### SiGe7 (Cm): the pressure at which a target lattice parameter b is reached

For SiGe7 (Cm), the pressure is to be found at which the lattice parameter b comes to 3.91 Å, with a tolerance of 0.01 Å. The runs are done with r2SCAN in GPAW. Only the settings 0, 1, 2 and 4 GPa can be used for the runs.

At 0 GPa, a value of 3.98 Å is found in the first run.

Because pressure usually shortens the lattice parameters, a value that is too high indicates on which side the next setting should lie. The setting 1 GPa was taken and yielded 3.96 Å.

Linear estimation from the last two runs points to about 3.5 GPa, so 4 GPa is used as the nearest setting. This yields 3.91 Å.

This result is accepted, as it falls within the tolerance of the target. The search required three runs.